### Searching crystals of space group Amm2 for a target effective electron mass

Among 11 crystals of space group Amm2, one with an effective electron mass of 0.75 mₑ, within 0.03 mₑ, is sought. Each candidate gets a separate PBEsol calculation in VASP. Earlier calculations give the band gap of each candidate:

<table>
<tr><th>candidate</th><th>band gap (eV)</th></tr>
<tr><td>SrCaSn2O6</td><td>1.380</td></tr>
<tr><td>Ba2BiSbCl2O4</td><td>2.954</td></tr>
<tr><td>SrCa2Ti3O9</td><td>2.083</td></tr>
<tr><td>Mg3ZnSO3</td><td>1.122</td></tr>
<tr><td>BaPb3HF7</td><td>3.398</td></tr>
<tr><td>Hf3SnO8</td><td>2.973</td></tr>
<tr><td>Hf3GeO8</td><td>2.489</td></tr>
<tr><td>Hf3SiO8</td><td>3.486</td></tr>
<tr><td>Mg2Pb4TeSe4S</td><td>0.526</td></tr>
<tr><td>ZrHf2SiO8</td><td>3.455</td></tr>
<tr><td>Na2PdBr3Cl</td><td>0.754</td></tr>
</table>

Earlier results for crystals of space group Amm2 show that a larger band gap mostly goes with a larger effective electron mass. This guides the choice. The first run, on SrCaSn2O6, yields 0.21 mₑ. Too low, so the search moves to a larger band gap and takes ZrHf2SiO8 (3.455 eV), which yields 1.18 mₑ. A straight line through the last two results puts the target at a band gap of about 2.535 eV. Of the remaining candidates, Hf3GeO8 comes nearest, at 2.489 eV, and gives 0.60 mₑ. By a linear estimate from the last two results, the target lies near a band gap of 2.739 eV. The closest candidate left is Ba2BiSbCl2O4 (2.954 eV), which yields 0.74 mₑ. After four runs, Ba2BiSbCl2O4 gives 0.74 mₑ, meeting the target.